Find the number of layers for which the electron affinity of GaSe (P6_3/mmc) equals 4.08 eV, within 0.01 eV. The calculations use PBE+D3(BJ) and run in GPAW 26.7.0. A calculation is possible at 1, 2, 3 and 4 layers, but at no other setting.

At 3 layers, the first calculation gives 4.04 eV. Too low. With one point we cannot tell which way to move. So we try 2 layers. The result is 3.97 eV. The value moved away from the target. We therefore try 4 layers instead. It gives 4.08 eV. This value is close enough to the target of 4.08 eV. The search stops here.

We now collect the runs in one table. They appear in the order in which they were made.

```
layers  electron affinity (eV)
3                         4.04
2                         3.97
4                         4.08
```